# Finding the thickness of a film with (10-10) faces that gives InSb (wurtzite) a chosen minimum direct gap

Our task is to find the thickness of a film with (10-10) faces for which the minimum direct gap of InSb (wurtzite) comes to 0.29 eV, allowing a deviation of 0.05 eV. The calculations are done with LDA in CP2K 2026.2. The structures themselves come from an earlier relaxation with r2SCAN, not from the method used for the properties. The available settings are 4, 8, 11.9 and 15.9 Å. Any answer therefore has to be one of these values.

We begin at 11.9 Å and obtain 0.49 eV. The value is too high so far. Since one result says nothing about the direction, we try a second setting, 15.9 Å, and obtain 0.29 eV. This result meets the target within the tolerance, so we stopped the search at this point.